Screening of crystals that contain fluorine by mean nearest-neighbour distance

This entry records a search among 11 crystals that contain fluorine for one with a mean nearest-neighbour distance of 2.431 Å, to within 0.030 Å. Candidates are calculated one after another using SevenNet-0+D3(BJ) in SevenNet 0.13.0. The following table gives the known mean atomic mass of each candidate.

```
candidate	mean atomic mass (u)
BaIF (P4/nmm)	94.4
BaSrF4 (P4/mmm)	50.2
BaPbF4 (P4/nmm)	70.1
BiF3 (Pnma)	66.5
ZrNF (half-Heusler)	41.4
NaLi7F8 (Fm-3m)	14.0
BiF5 (I4/m)	50.7
Rb2HgF4 (I4/mmm)	63.9
AgHF2 (R-3m)	36.7
Rb2PdF6 (Fm-3m)	43.5
KPbCO3F (P-6m2)	46.5
```

In earlier work on crystals that contain fluorine, crystals with a higher mean atomic mass have mostly shown a larger mean nearest-neighbour distance. The next candidate is chosen with this in mind.

Starting with ZrNF, the result was 2.251 Å. Too low. Following the rule of thumb, BiF5 was chosen next for its higher mean atomic mass of 50.7 u, and it gave 2.036 Å. Against expectation, BiF5 gave a result further from the target. The mean atomic mass does not account for everything, and the search goes on. As the value is too low, the search moved to a higher mean atomic mass, choosing BaPbF4 (70.1 u). The calculation gave 2.412 Å. The result matches the target of 2.431 Å, so this is the crystal that was looked for. The search took three runs.